A numerical search through crystals that contain aluminium for a wanted band gap

The question is which of 11 crystals that contain aluminium has a band gap of 2.225 eV, within 0.100 eV. I calculate the band gap for one candidate at a time with PBE in VASP 6.6.1.

The mean atomic mass is already known for each candidate:

| candidate | structure | mean atomic mass (u) |
|---|---|---|
| MgZrAl2O6 | R32 | 27 |
| Sc6AlInN8 | Pm | 33 |
| AlSb5P6 | Pm | 68 |
| Al2Ga2P3N | C2 | 38 |
| Ti4Cr2AlSn | R-3m | 55 |
| Al6Co2NiIr3 | P-3m1 | 76 |
| AlGa7SbP7 | Cm | 53 |
| AlGaBi2 | Cm | 129 |
| RbHf2AlO6 | P4/mmm | 57 |
| Al2Mo | I4_1/amd | 50 |
| Al5InN6 | Pm | 28 |

For crystals that contain aluminium, earlier results show the mean atomic mass and the band gap mostly moving in opposite directions: a higher mean atomic mass, a smaller band gap. I choose the candidates with this in mind.

1. My first calculation is for Ti4Cr2AlSn. It gives 0.000 eV.
2. Since the result falls short of the target, I choose MgZrAl2O6, with a lower mean atomic mass of 27 u. It yields 3.736 eV.
3. A straight line through the last two results puts the target at a mean atomic mass of about 38 u. Among the remaining candidates, Al2Ga2P3N comes nearest (38 u). It gives 0.984 eV.
4. From a straight line through the previous two points, I expect the target at a mean atomic mass of roughly 33 u. I calculate Sc6AlInN8 (33 u), the nearest one left, and obtain 0.603 eV.
5. The result for Sc6AlInN8 moved away from the target, against the rule of thumb. The mean atomic mass is clearly not all that counts. I continue the search. With the result below the target, I go to a lower mean atomic mass and calculate Al5InN6 (28 u). It gives 2.180 eV.

This crystal is the one I was looking for, so the search ends here.